Finding the pressure that gives MgZnO2 (C2/m) the wanted lattice parameter a

Our question is this: which pressure brings the lattice parameter a of MgZnO2 (C2/m) to 9.842 Å, to within 0.009 Å? To find out, we run calculations with rigid-ion Morse in LAMMPS 22 Jul 2025. Only the settings 0, 2.5, 5, 7.5 and 10 GPa can be used for the runs, so we have to pick from this list.

We start at 10 GPa and get 9.698 Å. The current result is too low. We can use what we know, namely that pressure usually shortens the lattice parameters, to pick 7.5 GPa as the next setting. It gives 9.734 Å. Following a straight line through the last two runs, the target should be at about 0.0 GPa. So we try 0 GPa, the nearest available setting, and get 9.858 Å.

The target is somewhere between the results at 0 GPa and 7.5 GPa. A run at 5 GPa, between them, gives 9.773 Å. Between 0 GPa and 5 GPa the value passes the target, so we run at 2.5 GPa next and get 9.814 Å. Neither 0 GPa nor 2.5 GPa gets within the tolerance, even though the target of 9.842 Å lies between their results and no setting lies between them. We take 0 GPa as the closest, with 9.858 Å. For a rough idea, a straight line between the two results meets the target at about 0.9 GPa.

Below you will find all of the runs above, listed in the order in which they were done.

```json
[
  {"pressure (GPa)": 10, "a (Å)": 9.698},
  {"pressure (GPa)": 7.5, "a (Å)": 9.734},
  {"pressure (GPa)": 0, "a (Å)": 9.858},
  {"pressure (GPa)": 5, "a (Å)": 9.773},
  {"pressure (GPa)": 2.5, "a (Å)": 9.814}
]
```